We looked for the biaxial strain in the (0001) plane that brings the band gap of MgGeN2 (R-3m) to 1.6 eV, with a tolerance of 0.1 eV, using PBEsol in SIESTA. Our choice was restricted to the settings we could actually run, which were -1.5, 0, +1.5 and +3 %.

At 0 %, the result is 2.1 eV. The value is above the target, but from a single run we do not know in which direction to move. A second run at +1.5 % gives 1.9 eV.

A straight line through the last two runs reaches the target at about +3.7 %. The nearest setting we can use is +3 %, and it gives 1.6 eV. This is close enough to 1.6 eV, and we are done after three runs.